Finding the biaxial strain in the (100) plane that gives Fe3Ni2 (C2/m) a chosen volume per atom

The question here is at which biaxial strain in the (100) plane the volume per atom of Fe3Ni2 (C2/m) reaches 11.374 Å³, within 0.030 Å³. We answer it with EAM calculations in LAMMPS 22 Jul 2025. Keep in mind that runs are possible only at -2.4, -1.2, 0, +1.2 and +2.4 %, and at no other setting.

We begin at 0 %, which gives 11.109 Å³.

The value so far is too low. We know that stretching a crystal usually gives it more volume, so the next setting should be on the side this points to. That is +1.2 %, and it gives 11.249 Å³.

A straight line through the two most recent points crosses the target at about +2.3 %. Running at the nearest setting, +2.4 %, gives 11.382 Å³.

That falls within the tolerance, so we are done.